# Search over pressure for a target lattice parameter c in Ba2TiSnO6 (P4/mmm)

We have been determining, by calculation with CHGNet 0.3.0+D3(BJ) in the chgnet package, which pressure gives Ba2TiSnO6 (P4/mmm) a lattice parameter c of 4.052 Å to within 0.006 Å. Our runs are restricted to 0, 4, 8 and 16 GPa, which means any answer must come from among these points.

The search opened with a run at 0 GPa, which gave 4.116 Å.

The value obtained so far was too high, and since pressure usually shortens the lattice parameters, the search moved to 4 GPa, which gave 4.081 Å.

Drawing a straight line through the two most recent results puts the target near 7.3 GPa. We therefore chose 8 GPa, which is as close as the settings allow, and found 4.049 Å.

That is close enough to the target of 4.052 Å, and no further runs were needed.